## Crystals that contain aluminium selected by elastic constant C44

Which of 9 crystals that contain aluminium has an elastic constant C44 of 113.7 GPa, to within 3.0 GPa? The elastic constant C44 is obtained candidate by candidate from PET-OMat-S calculations in UPET 0.3.1.

Values of formation energy for the candidates, obtained in earlier calculations, are collected in the table below.

```
candidate     structure  formation energy (eV/atom)
Al4SbAsP2           R3m                      −0.416
Mn2Al2GaPb         P4mm                       0.022
Al4As3P            P3m1                      −0.508
AlCuAg2           I-4m2                      −0.050
Al8Pt3Ru5         Pm-3m                      −0.869
AlIn6As2N5          R3m                       0.056
RbAl6Au4          P-6m2                      −0.364
Al5Ga3B2As10        R3m                      −0.212
Al4CoNiCu2       P4/mmm                      −0.429
```

Earlier calculations on crystals that contain aluminium indicate that formation energy and elastic constant C44 mostly move in opposite directions: a higher formation energy usually accompanies a lower elastic constant C44. The candidates are chosen accordingly.

The first candidate is RbAl6Au4, with an elastic constant C44 of 42.0 GPa. As the result falls short of the target, the next candidate has a lower formation energy. This is Al4As3P, at −0.508 eV/atom, which gives 35.0 GPa. Contrary to the guide, the result for Al4As3P lies further from the target. The formation energy alone does not decide the outcome, so the search proceeds. As the result falls short of the target, the next candidate has a lower formation energy. This is Al8Pt3Ru5, at −0.869 eV/atom, which gives 112.4 GPa. This crystal thus meets the target of 113.7 GPa within the tolerance and ends the search after three runs.